# Biaxial strain in the (0001) plane as a control on the in-plane stress of TiCrAlC (P-3m1)

Calculations with WC in SIESTA are used to determine the biaxial strain in the (0001) plane at which TiCrAlC (P-3m1) has an in-plane stress of 6.286 GPa, to within 0.700 GPa. Calculations are available only at the following settings: -2, -1, +1 and +2 %.

We begin at +1 %, where the calculation yields 3.404 GPa. The current value is too low, and the physics offers a clear guide here: more stretching needs more tensile stress. Following this, the search turns to +2 %, where the value is 6.606 GPa. With the result now inside the tolerance, the search ends. It required two runs in all.